**Choice of biaxial strain in the (10-10) plane for a target minimum direct gap of AlN (wurtzite)**

The minimum direct gap of AlN (wurtzite) should reach 5.818 eV, within 0.010 eV. The biaxial strain in the (10-10) plane needed for this is found by HSE06 calculations in Quantum ESPRESSO 7.5. The calculations use structures relaxed with r2SCAN. Calculations are available only at -3.6, -2.4, -1.2 and 0 %.

The first run, at 0 %, gives 5.621 eV.

With the value of the first run too low at the extreme setting, the search can proceed in one direction only. It continues with −2.4 %, giving 5.812 eV.

This lies within the tolerance, and the search is complete.